Selection of a crystal by electron affinity from films with (11-20) faces

This search runs through 11 films with (11-20) faces one at a time, calculating the electron affinity with PBE0@PBE in GPAW, until one gives 1.0 eV within 0.1 eV. The structures used here come from a prior relaxation with PBEsol.

From earlier calculations, the band gap is known for each candidate. The values are:

| candidate | crystal structure | film | band gap (eV) |
|---|---|---|---|
| AgAuI2(11-20) | R3m | 4.6 Å | 3.3 |
| MgZnO2(11-20) | P3m1 | 6.5 Å | 4.8 |
| NaSbTe2(11-20) | R-3m | 4.4 Å | 2.7 |
| RbKCl2(11-20) | R-3m | 9.0 Å | 6.3 |
| Cd2PI(11-20) | P3m1 | 8.7 Å | 2.8 |
| CsKBr2(11-20) | – | 7 Å, Cs at the surface | 5.7 |
| AlInS3(11-20) | R3c | 12.6 Å | 2.7 |
| AlAs(11-20) | wurtzite | 8.0 Å | 3.0 |
| Zn3SeS2(11-20) | P3m1 | 5.8 Å | 4.0 |
| TaAgO3(11-20) | R-3c | 5.5 Å | 4.5 |
| InAlN2(11-20) | P3m1 | 8.3 Å | 2.8 |

Among films with (11-20) faces, a larger band gap has mostly gone with a smaller electron affinity in earlier results. The search uses this as a guide. The search starts with Zn3SeS2(11-20), which gives 3.0 eV. The value is too high. The candidate RbKCl2(11-20) has a larger band gap, 6.3 eV, and its result is 0.8 eV. A straight line through the two latest results gives a band gap of about 6.1 eV. CsKBr2(11-20) comes nearest with 5.7 eV, and its result is 1.0 eV. With this result inside the tolerance, the crystal is identified and the search is complete after three runs.